### Screening crystals that contain zinc for a target maximum zone-centre phonon frequency without LO shift

We search 11 crystals that contain zinc for a crystal whose maximum zone-centre phonon frequency without LO shift is 276.5 cm⁻¹ to within 5.0 cm⁻¹. Each candidate is calculated separately with PBEsol, using the unnamed plane-wave code.

Each candidate is listed with its mean atomic mass, which is known beforehand.

| candidate | mean atomic mass (u) |
|---|---|
| Mg3ZnTe4 (P-43m) | 81.1 |
| Zn2BeSe2S (P3m1) | 55.0 |
| ScZnAsSe (R3m) | 66.1 |
| Zn2CdSeS2 (Cmc2_1) | 64.4 |
| CdZnS2 (P3m1) | 60.5 |
| ZnHgTeS (P4/mmm) | 106.4 |
| ZnGaCuIr (I-4m2) | 97.7 |
| Zn2Al7 (P-31m) | 35.5 |
| Zn2GaCuS4 (I-42m) | 49.0 |
| Zn2Ni2BiAs (P4mm) | 88.7 |
| LaMg2Zn2 (I4/mmm) | 63.7 |

The choice is guided by earlier results for crystals that contain zinc, in which a higher mean atomic mass mostly goes with a lower maximum zone-centre phonon frequency without LO shift.

1. Zn2GaCuS4 is the first candidate. Its result is 351.9 cm⁻¹.
2. The result lies above the target, so we pick ScZnAsSe, whose mean atomic mass of 66.1 u is higher. Its result is 274.0 cm⁻¹.

This crystal therefore meets the target of 276.5 cm⁻¹, and the search is complete.